Looking for the biaxial strain in the (10-10) plane that gives GaSb (wurtzite) a density of 5.78 g/cm³ (within 0.02 g/cm³). Using PBEsol in GPAW. The available settings are -3, -2, -1 and 0 %. Nothing in between can be run.

Run 1, at 0 %, gives 5.58 g/cm³. Value too low at this point. Stretching a crystal usually lowers its density, so we try −2 % next. The run gives 5.73 g/cm³. A line through the last two points hits the target near −2.7 %. Closest option is −3 %. Got 5.81 g/cm³. None of the settings gives a result within the tolerance. The target, 5.78 g/cm³, lies between the results of the neighbours −3 % and −2 %. −3 % is nearest, with 5.81 g/cm³. A straight line between them gives about −2.6 % at the target.

Run list, oldest first:

```
strain (%)  density (g/cm³)
0                      5.58
−2                     5.73
−3                     5.81
```